### LuYZrTa (Pmm2): the pressure required for a specified mean nearest-neighbour distance

We searched for the pressure that brought the mean nearest-neighbour distance of LuYZrTa (Pmm2) to 3.038 Å, within 0.003 Å, using SevenNet-l3i5 calculations performed with SevenNet 0.13.0. The grid of settings comprised 0, 2, 4 and 8 GPa only.

The search began at 2 GPa, where the value was 3.087 Å. Because pressure usually brings the atoms closer together, and the result up to that point was too high, 4 GPa was chosen next. It gave 3.071 Å. A linear estimate from the last two runs placed the target near 8.1 GPa, so the next run was made at 8 GPa, the closest available setting. It gave 3.038 Å. This lay close enough to the target of 3.038 Å, and the search stopped after three runs.